I look for the strain along [110] under uniaxial stress that gives TiAl (P4/mmm) a product of resistivity and mean free path of 8.316 ×10⁻¹⁶ Ω m², within 0.030 ×10⁻¹⁶ Ω m². Method: PBEsol, run in the unnamed plane-wave code. Only -2.4, -1.6, -0.8 and 0 % can be computed, so I stay with those.

I begin with 0 % and get 8.616 ×10⁻¹⁶ Ω m². Since the first run sat at an extreme setting and gave too high a value, only one direction is left to search. The next run used -0.8 %. It gave 8.577 ×10⁻¹⁶ Ω m². Right direction, but not far enough. I go on to -2.4 %. It gives 8.260 ×10⁻¹⁶ Ω m². The target sits between the results at -2.4 % and -0.8 %. So I run -1.6 %. Result: 8.417 ×10⁻¹⁶ Ω m². I found no setting within the tolerance. Between the neighbours -2.4 % and -1.6 % the result passes 8.316 ×10⁻¹⁶ Ω m², at about -2.11 % if I draw a straight line. The nearer of the two is -2.4 %, with 8.260 ×10⁻¹⁶ Ω m².

I collect all runs in the table below, earliest first.

<table>
<tr><th>strain (%)</th><th>resistivity × mean free path (×10⁻¹⁶ Ω m²)</th></tr>
<tr><td>0</td><td>8.616</td></tr>
<tr><td>-0.8</td><td>8.577</td></tr>
<tr><td>-2.4</td><td>8.260</td></tr>
<tr><td>-1.6</td><td>8.417</td></tr>
</table>